Question: at which biaxial strain in the (0001) plane does the minimum direct gap of MgZnO2 (R-3m) reach 2.699 eV, within 0.010 eV? The answer is obtained from WC calculations in GPAW. The crystal structures were relaxed beforehand with PBE. Calculations are available only at -1.5, -0.75, 0, +0.75 and +1.5 %.

The first run, at −0.75 %, gives 2.720 eV. Above target, direction unknown. A second run at −1.5 % gives 2.764 eV. Since the result moved away from the target, the search turns to the other side, +0.75 %, giving 2.623 eV. Runs at −0.75 % and +0.75 % enclose the target. The intermediate setting 0 % gives 2.672 eV. Between the adjacent settings −0.75 % and 0 % the result passes the target 2.699 eV, but neither value is within the tolerance. The nearest result belongs to −0.75 % and is 2.720 eV. Interpolating linearly, the target would be reached at about −0.42 %.